Crystals of space group Cm: a search by band gap

The task is to find, among 13 crystals of space group Cm, a crystal whose band gap is 3.9 eV within 0.2 eV. I run PBEsol in Quantum ESPRESSO 7.5 for one candidate after another. From earlier calculations I already know the mean nearest-neighbour distance of every candidate:

```
candidate      mean nearest-neighbour distance (Å)
NaLi7O4                                     1.9458
Al5BP3N3                                    1.9472
InPN2O                                      1.7193
KYHg2Cl8                                    2.5344
Ga3InSb2As2                                 2.5272
YScAl4N6                                    1.9345
GaIn3Sb2As2                                 2.5956
YSc3GaInN6                                  2.1907
Ga2In4Sb2AsP3                               2.5162
Y2AlGaO6                                    1.9873
Hg3PbTe4                                    2.8336
Pd3Sn2Sb2                                   2.6938
Hf2Si3GeN8                                  1.8637
```

In earlier results for crystals of space group Cm, the mean nearest-neighbour distance and the band gap mostly move in opposite directions: a larger mean nearest-neighbour distance usually means a smaller band gap. I let this guide the search. I start with Hg3PbTe4. The calculation gives 0.6 eV. Too low. The next candidate should have a smaller mean nearest-neighbour distance, so I pick Y2AlGaO6 (1.9873 Å), which gives 3.8 eV. This is the crystal I was after, which ends the search.